ZrTa7C8 (I4/mmm): finding the biaxial strain in the (001) plane that gives the wanted volume per atom

Question: at which biaxial strain in the (001) plane does the volume per atom of ZrTa7C8 (I4/mmm) reach 11.361 Å³, within 0.040 Å³? Calculations with PBEsol in VASP are used to find out. Calculations are limited to -2.4, -1.2, 0, +1.2 and +2.4 %.

First run at 0 %: 11.151 Å³. So far the value is too low. Known from physics: stretching a crystal usually gives it more volume. Next run uses +1.2 % and gives 11.376 Å³. That is within the tolerance of the target, so the search stops here.